This search goes through 12 crystals of two elements to find one with a minimum direct gap of 4.0 eV, within 0.3 eV. The minimum direct gap is calculated for one candidate at a time, using PBE0 in PySCF. Before these calculations, all structures were relaxed with PBEsol.

For each candidate the mean atomic mass is already available:

| candidate | mean atomic mass (u) |
|---|---|
| PbS (rock salt) | 120 |
| Cu2O (Pn-3m) | 48 |
| SiO2 (rutile) | 20 |
| InN (wurtzite) | 64 |
| Si3Ge (P-4m2) | 39 |
| NaF (rock salt) | 21 |
| InP (zinc blende) | 73 |
| SnS (Pnma) | 75 |
| SnO2 (rutile) | 50 |
| GeO2 (rutile) | 35 |
| PbSe (rock salt) | 143 |
| TiO2 (rutile) | 27 |

To choose among the candidates, we lean on earlier results for crystals of two elements. In those, a higher mean atomic mass mostly came with a smaller minimum direct gap. Starting with Si3Ge, we get 2.2 eV. The result is below the target, so we move to a lower mean atomic mass and try NaF, at 21 u. It gives 9.2 eV. A linear estimate from the last two results points to a mean atomic mass of roughly 34 u. The closest remaining candidate is GeO2, at 35 u, which gives 4.0 eV. This crystal meets the target of 4.0 eV within the tolerance, and the search ends.